Which of 14 crystals that contain iodine has a band gap of 4.0 eV, to within 0.2 eV? Candidates are calculated one after another with PBE0 in the unnamed code. The mean atomic mass of each candidate is already known and is listed below.

| candidate | structure | mean atomic mass (u) |
|---|---|---|
| LiI | rock salt | 66.9 |
| MnI2 | CdI2 type | 102.9 |
| NaI | rock salt | 74.9 |
| KI | rock salt | 83.0 |
| Cs2SnI6 | Fm-3m | 127.3 |
| CsSnI3 | P4/mbm | 126.5 |
| CuI | wurtzite | 95.2 |
| BaFI | P4/nmm | 94.4 |
| AgI | rock salt | 117.4 |
| Tl4HgI6 | P4/mnc | 161.8 |
| KI | NiAs type | 83.0 |
| NaI | zinc blende | 74.9 |
| KI | zinc blende | 83.0 |
| PbI2 | P6_3mc | 153.7 |

In earlier results for crystals that contain iodine, those with a higher mean atomic mass have, for the most part, a smaller band gap. The selection of candidates takes this into account.

The initial calculation, for BaFI, returns 5.7 eV.

Too high, so CsSnI3 is tried next, with a higher mean atomic mass of 126.5 u. Its result is 1.5 eV.

The straight line defined by the last two results meets the target at a mean atomic mass of approximately 107.4 u. The next calculation is therefore for MnI2, whose mean atomic mass of 102.9 u is the closest available, and it gives 3.9 eV.

This is close enough to the target of 4.0 eV, and the search concludes with this crystal after three runs.